The lattice parameter a of BaLiLaTeO6 (F-43m) is to be brought to 7.7166 Å, within 0.0100 Å, by choosing the pressure. Each run is an r2SCAN calculation in VASP. The available settings are 0, 4, 8 and 16 GPa. Runs cannot be performed anywhere else.

At 0 GPa the result is 7.9918 Å. The value so far is too high. Since pressure usually shortens the lattice parameters, the next setting to try is 4 GPa, which gives 7.9094 Å. Linearly, the target would lie at about 13.4 GPa. The closest setting available is 16 GPa. It gives 7.7171 Å. This is within the tolerance of the target, so the search ends here.